At which biaxial strain in the (11-20) plane does the strain normal to the plane of Si2Ge3Sn3 (P3m1) come to 0.52 %, within 0.10 %? This is answered with SevenNet-0 in SevenNet. Values can be obtained at -1, -0.5, +0.5 and +1 %, but not in between.

The first run, at +1 %, gives -1.16 %. So far the value is too low. It is known that a crystal that is stretched in a plane usually gets thinner across it. The search therefore moves to +0.5 %, which gives -0.59 %. By a linear estimate from the last two runs, the target lies at about -0.47 %. The next run is at -0.5 %, the closest setting. It gives 0.55 %. That is within the tolerance, so no further run is needed.